### Ga3In9TeSe6S5 (P31m): finding the biaxial strain in the (0001) plane that gives the wanted effective hole mass

This report tracks a search: we vary the biaxial strain in the (0001) plane for Ga3In9TeSe6S5 (P31m) until its effective hole mass reaches 0.263 mₑ within 0.005 mₑ, calculating with PBEsol+D3(BJ) in SIESTA. All structures have already been relaxed with PBE+D3(BJ), and we use them as they are. We restrict the search to -3, -2, -1 and 0 %, since the setup allows runs at these settings only.

The first result is 0.188 mₑ, at 0 %. At the outermost setting the first run gives a value that is too low. The remaining candidates all lie on one side, and the next run, with −1 %, gives 0.228 mₑ.

A straight line through the last two runs reaches the target at about −1.9 %. The nearest available setting is −2 %, and it gives 0.262 mₑ. That meets the tolerance, and the search for 0.263 mₑ ends here.

All runs so far appear in the following table in the order in which they were made.

```
strain (%)  hole mass (mₑ)
0                    0.188
−1                   0.228
−2                   0.262
```